At which share of C replaced by Si does the volume per atom of TaC (rock salt) come to 12.8 Å³, within 0.3 Å³? Calculations with PBE in the unnamed code answer the question. Runs exist only at the following settings: 0, 25, 50, 75 and 100 %.

Starting at 50 %, the calculation gives 14.1 Å³. Too high, but one run leaves the direction unknown. We therefore run at 100 %, which yields 17.1 Å³. A straight line through the two latest runs hits the target at roughly 28 %. At 25 %, the nearest available setting, the result is 12.7 Å³. The search stops at 25 %, where the value of 12.7 Å³ meets the target of 12.8 Å³.